The task is to find the pressure at which AlIn2AsP2 (P3m1) has a volume per atom of 25.09 Å³, within 0.03 Å³, using MACE-MPA-0 in MACE. Calculations are available only at the following settings: 0, 0.5, 1 and 2 GPa.

The run at 2 GPa comes first and gives 24.76 Å³. It is known that pressure lowers the volume per atom. As the value is too low, the search moves to 0.5 GPa and obtains 25.27 Å³. A straight line through the last two runs reaches the target at about 1.03 GPa. The nearest available setting, 1 GPa, gives 25.10 Å³. The target of 25.09 Å³ is thus met within the tolerance, and the search stops here.